**Tuning the maximum zone-centre phonon frequency without LO shift of TiS2 (single layer) by biaxial strain in its plane**

Task: find the biaxial strain in its plane at which the maximum zone-centre phonon frequency without LO shift of TiS2 (single layer) reaches 360.68 cm⁻¹, within 1.00 cm⁻¹. Calculations with PBEsol in SIESTA 5.4.2 answer this. Permitted settings for the runs are 0, +1, +2 and +3 %. Intermediate values are not available.

The search begins at 0 %, with a result of 388.67 cm⁻¹.

The first run already used a setting at the end of the range, and its value came out too high. That leaves only the settings on one side of it, so the next run uses +1 %. It gives 380.37 cm⁻¹.

A straight-line estimate gives about +3.4 %. The nearest setting, +3 %, yields 360.89 cm⁻¹.

The search ends at +3 %: 360.89 cm⁻¹ meets 360.68 cm⁻¹, after three runs.